## The biaxial strain in the (0001) plane required for a set density in WMoSe4 (P-6m2)

We seek the biaxial strain in the (0001) plane at which WMoSe4 (P-6m2) has a density of 8.132 g/cm³, to within 0.010 g/cm³. The density is calculated with PBE+D3(BJ) using VASP. Consider only 0, +0.75, +1.5 and +2.25 %, since runs at any other setting are not possible here.

Start with 0 %. The result is 8.325 g/cm³.
The value so far is too high. Since stretching a crystal usually lowers its density, the next setting is +0.75 %. It gives 8.225 g/cm³.
A linear estimate based on the last two runs gives about +1.45 %. At +1.5 %, the nearest available setting, the result is 8.127 g/cm³.
The tolerance is satisfied, and the search is complete.

The complete sequence of runs is summarized below.

```
strain (%)  density (g/cm³)
0                     8.325
0.75                  8.225
1.5                   8.127
```